Our task is to find the share of W replaced by Ta at which W2Mo (Fmmm) has a density of 15.4 g/cm³, within 0.1 g/cm³. We shall do this by running r2SCAN calculations in VASP 6.6.1. You cannot pick any setting you like, though. A run can be carried out at 0, 25, 50, 75 and 100 % only.

A first run at 75 % returns 15.1 g/cm³. Too low, then. One run alone does not show the direction, so we also run at 25 %, which gives 15.8 g/cm³.

Fitting a straight line to the last two runs puts the target at about 54 %. Running at the nearest available setting, 50 %, we obtain 15.5 g/cm³. This is near enough to 15.4 g/cm³, so we stop after three runs.

For reference, here are all of the runs from this example, in the order we made them.

| share replaced (%) | density (g/cm³) |
|---|---|
| 75 | 15.1 |
| 25 | 15.8 |
| 50 | 15.5 |